Here the search runs over 12 crystals that contain indium. The aim is a maximum zone-centre phonon frequency without LO shift of 310.0 cm⁻¹, within 20.0 cm⁻¹, and each candidate is calculated separately with PET-MAD-S 1.6 in UPET. The following table lists the known mean atomic mass of every candidate.

```
candidate	mean atomic mass (u)
YInPt2Sb (P4/nmm)	143.13
Li2AlIn (Heusler)	38.92
Na2InBC2 (P-6m2)	32.61
Y6AlInN8 (C2/m)	49.21
InBAsP (P3m1)	57.88
Ga3In3Sb5P (Pm)	99.45
BaSrIn6 (Fm-3m)	114.23
InCuTe2 (C2/m)	108.39
YIn4N5 (R-3m)	61.82
GaInCdO4 (R3m)	51.56
InGeSbS4 (I-4m2)	62.49
AlGaIn2N4 (Cm)	47.80
```

Earlier results for crystals that contain indium show that those with a higher mean atomic mass mostly have a lower maximum zone-centre phonon frequency without LO shift. This guides the choice of the next candidate. First we calculate Na2InBC2, which gives 828.7 cm⁻¹. Since the value is too high, the next candidate is InCuTe2, with a higher mean atomic mass of 108.39 u. Its result is 145.5 cm⁻¹. A straight line through the last two results puts the target at a mean atomic mass of about 90.14 u. Of the remaining candidates, Ga3In3Sb5P comes nearest, at 99.45 u, and it gives 299.9 cm⁻¹. This crystal is therefore the one we were looking for.